Tuning the lattice parameter c of PbO2 (rutile) by varying the share of Pb replaced by Sn

In this example, the share of Pb replaced by Sn is sought at which the lattice parameter c of PbO2 (rutile) reaches 3.2182 Å, within 0.0100 Å. The question is answered by calculations with PET-OMAD-S in UPET. Calculations can be run only at the following settings: 0, 25, 75 and 100 %.

The first run is made at 0 %, and a value of 3.4158 Å is obtained. A value that is too high was found at the first setting, which lies at the edge of the available range. All remaining candidates are on one side of it. 75 % is therefore chosen, and the result is 3.2633 Å. By a linear estimate through the last two points, about 97 % would be needed. The run is therefore made at 100 %, the nearest available setting, and gives 3.2121 Å. The target is therefore met within the tolerance, and the search ends here after three runs.

A complete list of the runs, in the order in which they were made, is given below.

```
share replaced (%)	c (Å)
0	3.4158
75	3.2633
100	3.2121
```